### Locating a crystal with a specified density of states near the Fermi level among crystals of two elements

Target: a density of states near the Fermi level of 0.55 states/eV per atom, within 0.02 states/eV per atom, among 10 crystals of two elements. Candidates are calculated sequentially with r2SCAN+D3(BJ) in VASP. The geometries used here were obtained from an earlier relaxation with PBE. The table below gives the known mean atomic mass of every candidate.

```
candidate  structure  mean atomic mass (u)
Bi4P          I4/mmm                 173.4
SnBi4         I4/mmm                 190.9
SiC             Pmma                  20.0
ZnCu       CsCl type                  64.5
GeBi4         I4/mmm                 181.7
ErAs       rock salt                 121.1
SiC        rock salt                  20.0
Cu3Sn       P6_3/mmc                  77.3
LaBi       rock salt                 173.9
Al3Cu2          R-3m                  41.6
```

Among crystals of two elements, a higher mean atomic mass has mostly gone with a higher density of states near the Fermi level in earlier results. The search uses this to decide which candidate to try.

We begin with SnBi4, which gives 0.59 states/eV per atom.

Since the value is too high, GeBi4 is tried next because of its lower mean atomic mass of 181.7 u. Its result is 0.56 states/eV per atom.

As this falls within the tolerance, the search ends with this crystal after two runs.